Which crystal should we pick? The candidates are 8 crystals that contain silicon. The goal is an effective hole mass of 1.11 mₑ, within 0.04 mₑ. We compute the effective hole mass of each candidate separately, with WC in Elk. Before these calculations, each structure was relaxed with PBEsol. Earlier calculations give the band gap of each candidate. They are listed below.

| candidate | band gap (eV) |
|---|---|
| TiNiSi (half-Heusler) | 0.8 |
| ZrSiC2 (P6_3mc) | 0.8 |
| HfSiC2 (P6_3mc) | 1.0 |
| SiSn (zinc blende) | 0.4 |
| SiGe (wurtzite) | 0.3 |
| TiSiC2 (R3m) | 1.2 |
| HfNiSi (half-Heusler) | 0.7 |
| ZnSiN2 (R-3m) | 2.2 |

For crystals that contain silicon, past results show a trend. When the band gap is larger, the effective hole mass is mostly larger as well. We let this guide the search.

1. Our first calculation is for TiSiC2. It gives 1.37 mₑ.
2. Since the value exceeds the target, the next candidate should have a smaller band gap. This is TiNiSi, at 0.8 eV, which yields 1.15 mₑ.

That is our crystal. In total we made two runs.